I want to know at which biaxial strain in the (001) plane the density of YClO (P4/nmm) reaches 4.498 g/cm³, within 0.008 g/cm³. I answer this with MACE-MPA-0 calculations in MACE 0.3.16. The available runs cover -1.5, 0, +1.5 and +3 % and nothing in between.

Starting at 0 %, I obtain 4.601 g/cm³. At this point the value was too high, and it is known that stretching a crystal usually lowers its density. Following that, I tried +1.5 %, which gave 4.550 g/cm³. A linear estimate gives about +3.0 %. The nearest available setting is +3 %, and there the value is 4.495 g/cm³. This lies close enough to the target of 4.498 g/cm³, and I stopped after three runs.